This brief records a search among 10 crystals of two elements for an elastic constant C11 of 76.93 GPa (tolerance 10.00 GPa). Each candidate is calculated in turn with UPET at the PET-OMat-S+D3(BJ) level. Earlier calculations provide the formation energy for every candidate, as given in the following table.

| candidate | structure | formation energy (eV/atom) |
|---|---|---|
| Mg3As2 | P-3m1 | -0.60 |
| SnS2 | CdI2 type | -0.55 |
| AlN | rock salt | -1.45 |
| Sn3N4 | I-43d | 0.14 |
| Bi2Se3 | R-3m | -0.39 |
| InP | R-3m | -0.11 |
| CdP2 | I4_122 | -0.07 |
| Si3N4 | I-43d | -1.21 |
| GaSe | P6_3mc | -0.56 |
| Ge3N4 | I-43d | -0.17 |

Among crystals of two elements, a higher formation energy has in earlier results mostly gone together with a lower elastic constant C11. The search makes use of this tendency. Calculation begins with AlN, which gives 422.33 GPa. The value lies above the target. Moving to a higher formation energy, the next choice is Ge3N4 (formation energy: -0.17 eV/atom), with the result 259.68 GPa. Since the value exceeds the target, the next candidate has a higher formation energy. This is Sn3N4 (0.14 eV/atom), which yields 80.99 GPa. Since the value is sufficiently close to the target of 76.93 GPa, this is the crystal that was being looked for. The search required three runs.